The share of N replaced by P at which WN2 (P-6m2) has the wanted lattice parameter c

Goal: find the share of N replaced by P at which WN2 (P-6m2) has a lattice parameter c of 4.192 Å (±0.060 Å). All runs used r2SCAN in the unnamed code. Runs are only available at 0, 25, 50, 75 and 100 %.

Starting at 100 %: 5.071 Å. The value from the first run, at the edge of the available settings, is too high. That leaves one direction only, and 50 % gives 4.427 Å.

A straight line through the last two runs reaches the target at about 32 %. The nearest available setting is 25 %, which gives 4.160 Å. That is close enough, so the search stops after three runs.